### Searching palladium-doped crystals for a chosen change in volume per atom

Here is our question. Which of 12 palladium-doped crystals has a change in volume per atom of 1.73 %, within 0.09 %? We calculate the change in volume per atom for one candidate at a time, using PBEsol in GPAW. We already know the distance to the site's neighbours for every candidate from earlier calculations. Here they are.

```
candidate    crystal structure                                                              defect  mean distance to neighbours (Å)
Ti2Al2RhRu3             P4/mmm                                          Pd-doped, cell of 32 atoms                           2.8452
NiRuSi2                 P4/mmm                                          Pd-doped, cell of 32 atoms                           2.7041
LiGaAg2                Heusler                                          Pd-doped, cell of 32 atoms                           2.6489
CoNiSi2Ge2                 R3m                                          Pd-doped, cell of 24 atoms                           2.4888
BaIn2AgIr                 I4mm                                          Pd-doped, cell of 25 atoms                           2.7421
Al2Cu                   I4/mcm                                          Pd-doped, cell of 24 atoms                           2.5728
PtRu2                      R32                                          Pd-doped, cell of 24 atoms                           2.7229
Li2ZnCdP2                  R3m  Pd-doped, +2% biaxial strain in the (0001) plane, cell of 24 atoms                           2.4896
Ga2CuAgSe4                 I-4                                          Pd-doped, cell of 32 atoms                           2.4741
YCo2B2                  I4/mmm                                          Pd-doped, cell of 25 atoms                           2.1266
RuGe                 CsCl type                                          Pd-doped, cell of 32 atoms                           2.6589
ZrAu2                   I4/mmm                                          Pd-doped, cell of 27 atoms                           2.8743
```

For palladium-doped crystals, a larger distance to the site's neighbours mostly goes with a smaller change in volume per atom. Earlier results show this. It helps us pick the next candidate. The first candidate is Pd-doped Ga2CuAgSe4. Its change in volume per atom comes out as 0.80 %. The value lies below the target. The next candidate should have a smaller distance to the site's neighbours. Pd-doped YCo2B2 has 2.1266 Å, and it gives 1.69 %. That is a match. The crystal meets the target of 1.73 %, and the search ends after two runs.